### Selection of a crystal by bulk modulus from crystals of space group P1 that contain phosphorus

Among 13 crystals of space group P1 that contain phosphorus, we search for one with a bulk modulus of 65.72 GPa, within 1.00 GPa. Candidates are calculated one at a time with PET-OMat-S in UPET. Each candidate's mean nearest-neighbour distance, as obtained in earlier calculations, is given in the table.

\begin{tabular}{lr}
\hline
candidate & mean nearest-neighbour distance (Å) \\
\hline
Mg2AsP7 & 2.2956 \\
Ni4BiAs3P4 & 2.3134 \\
In4As2PN & 2.4145 \\
Al7Sb3AsP3 & 2.4637 \\
Al3Ga3AsP5 & 2.3891 \\
Ga6As3PN2 & 2.1502 \\
Al7Sb2As2P3 & 2.4476 \\
Ga4In2As3P3 & 2.4478 \\
ScAl6Ga3In2P12 & 2.3992 \\
Al2In4As5P & 2.5095 \\
AlGa3In4As4P4 & 2.4762 \\
Al3GaIn4As4P4 & 2.4707 \\
In12Bi2SbAs3P6 & 2.6373 \\
\hline
\end{tabular}

Among crystals of space group P1 that contain phosphorus, a larger mean nearest-neighbour distance has mostly gone with a lower bulk modulus in earlier results. The search uses this as a guide.

The bulk modulus of Al2In4As5P, the first candidate, comes out as 55.59 GPa.

Since the value falls short of the target, Al7Sb2As2P3 follows, with a smaller mean nearest-neighbour distance (2.4476 Å) and a result of 66.31 GPa.

With the target of 65.72 GPa met within tolerance, this crystal ends the search. In total, two runs were made.